### Tuning the pressure to reach a chosen mean nearest-neighbour distance for LiSn2BiO6 (R3)

We wanted to find the pressure at which the mean nearest-neighbour distance of LiSn2BiO6 (R3) came to 2.0876 Å, within 0.0010 Å, and answered this with PBEsol calculations in VASP. Only 0, 2, 4, 6 and 8 GPa were open to calculation, so the answer had to be chosen from among these values.

At 4 GPa, the first calculation gave 2.0809 Å.

The result so far was too low. Since pressure usually brings the atoms closer together, the next run used 0 GPa, which gave 2.0949 Å.

Treating the last two results as lying on a straight line gave an estimate of about 2.1 GPa, so the next run was made at 2 GPa, yielding 2.0878 Å.

The result was close enough to 2.0876 Å, within the tolerance, and the search stopped here.

The following table summarises the runs in the order in which they were done.

| pressure (GPa) | mean nearest-neighbour distance (Å) |
|---|---|
| 4 | 2.0809 |
| 0 | 2.0949 |
| 2 | 2.0878 |